### Tuning the volume per atom of Sc3Al2N5 (R-3m) by biaxial strain in the (0001) plane

I wanted to know at which biaxial strain in the (0001) plane the volume per atom of Sc3Al2N5 (R-3m) reaches 9.80 Å³, within 0.04 Å³. I answered this with calculations using AM05 in VASP. My runs can be set up at -4.5, -3, -1.5 and 0 % and nowhere else.

My first run was at 0 %, and the result is 10.04 Å³. So far the value is too high. Since stretching a crystal usually gives it more volume, I moved to -1.5 %, which gives 9.79 Å³. I accepted this value, since it lies within the tolerance, and made no further runs. From an interpolation between the runs, I estimate that exactly 9.80 Å³ is reached near -1.44 %.